**Finding the strain along [010] under uniaxial stress that gives KZr2BiO6 (Pmm2) a target minimum direct gap**

The question here is at which strain along [010] under uniaxial stress the minimum direct gap of KZr2BiO6 (Pmm2) reaches 5.37 eV, within 0.01 eV, and we answer it with PBE0@PBE calculations in GPAW. Before these calculations, all structures were relaxed with PBE. The settings open to us are 0, +1.2, +2.4 and +3.6 %, and no runs are possible in between.

The first run, at 0 %, gives 5.54 eV. Since the extreme setting we began with gave a value that was too high, the search could only proceed in one direction. Running +2.4 % next gave 5.43 eV. A straight line through the last two runs reaches the target at about +3.7 %. The nearest available setting is +3.6 %, and it gives 5.37 eV. The result is within the tolerance, which completes the search after three runs.